### Screening crystals that contain zinc for a target minimum direct gap

To find which of 9 crystals that contain zinc reaches a minimum direct gap of 1.4 eV within 0.1 eV, candidates are calculated in turn with PBEsol in GPAW. Structural relaxation was carried out in advance with PBE, and the values were calculated for those structures. The mean atomic mass is already known for each candidate and is listed in the following table.

```
candidate   structure  mean atomic mass (u)
MgZn2CdSe4      P-42m                 72.92
ZnBeO2          I-42d                 26.60
CaZn3O4            Pm                 37.53
Zn3HgS4          P3m1                 65.62
Zn2Pb2TeS3       P3m1                 96.12
Zn2GeP2I2          C2                 74.16
MgZn2HgS4        P3m1                 60.49
ZnGa2O4        spinel                 38.40
ZnPbTe2        P6_3mc                131.94
```

The search is guided by a trend seen in earlier results for crystals that contain zinc, where a higher mean atomic mass mostly comes with a smaller minimum direct gap. Starting with MgZn2HgS4, we obtain 0.9 eV. The value is below the target. The next candidate therefore has a lower mean atomic mass: CaZn3O4, at 37.53 u, gives 1.2 eV. The result lies below the target, so the next choice is ZnBeO2, with a lower mean atomic mass of 26.60 u. This gives 2.6 eV. The closest that any computed crystal came was 1.2 eV, for CaZn3O4. The earlier results and the search rule suggest that a crystal meeting the target of 1.4 eV would have a mean atomic mass between 26.60 u and 37.53 u. As no untried candidate lies between these two values, the search ends at this point with no crystal found.